## Selecting one of the crystals that contain molybdenum by density of states near the Fermi level

This section records a search among 10 crystals that contain molybdenum for one with a density of states near the Fermi level of 0.64 states/eV per atom, within 0.01 states/eV per atom. Each candidate was calculated in turn with optB88-vdW in Quantum ESPRESSO. Before the calculations, the crystal structures had been relaxed with PBEsol.

The table below gives the known mean atomic mass of every candidate.

```
candidate         mean atomic mass (u)
Ru3Mo3P2 (Pm)                     81.6
Nb2Mo3N5 (P-6m2)                  54.4
TiMo3N4 (R-3m)                    49.0
W2Mo5 (C2/m)                     121.1
W2Mo3N5 (P-6m2)                   72.6
NbMo (Cmme)                       94.4
RuMo (WC type)                    98.5
Ru2Mo3N5 (P-6m2)                  56.0
Ti3MoSi4 (Pmmm)                   44.0
Zr2Mo3N5 (P-6m2)                  54.0
```

Among crystals that contain molybdenum, earlier results show that those with a higher mean atomic mass mostly have a higher density of states near the Fermi level. I used this to guide the choice.

My first calculation was for Ru3Mo3P2. The result is 0.72 states/eV per atom. That is too high, so I turned next to a crystal with a lower mean atomic mass: Ru2Mo3N5, whose mean atomic mass is 56.0 u. It gives 0.64 states/eV per atom. This crystal is the one I was looking for.